# Screening crystals that contain caesium for a target minimum direct gap

Using revPBE in FLEUR, candidates from 8 crystals that contain caesium are calculated in turn to find a minimum direct gap of 5.27 eV, within 0.10 eV. Geometries come from an earlier relaxation with PBEsol.

For guidance, the known mean atomic mass of all candidates:

```
candidate   structure  mean atomic mass (u)
Cs2TeCl6        Fm-3m                  67.3
Cs2NaSbCl6      Fm-3m                  62.3
CsRbF2         P4/mmm                  64.1
Cs2AgSbCl6      Fm-3m                  70.8
Cs2NaYCl6       Fm-3m                  59.0
Cs2NaInCl6      Fm-3m                  61.6
CsKF2          P4/mmm                  52.5
Cs2Pt        P6_3/mmc                 153.6
```

Earlier results for crystals that contain caesium show that those with a higher mean atomic mass mostly have a smaller minimum direct gap. This guides the choice.

The first candidate is Cs2Pt. Its minimum direct gap comes out as 1.91 eV. To raise the result, the next crystal has a lower mean atomic mass: Cs2AgSbCl6, at 70.8 u. Its calculation gives 2.38 eV. Since the value is too low, CsKF2 is tried next for its lower mean atomic mass of 52.5 u. It gives 5.61 eV. The last two results give a linear estimate of about 54.4 u for the mean atomic mass. Among the remaining crystals Cs2NaYCl6 is closest, at 59.0 u. It gives 5.23 eV. Found after four runs: this crystal is within the tolerance of the target value.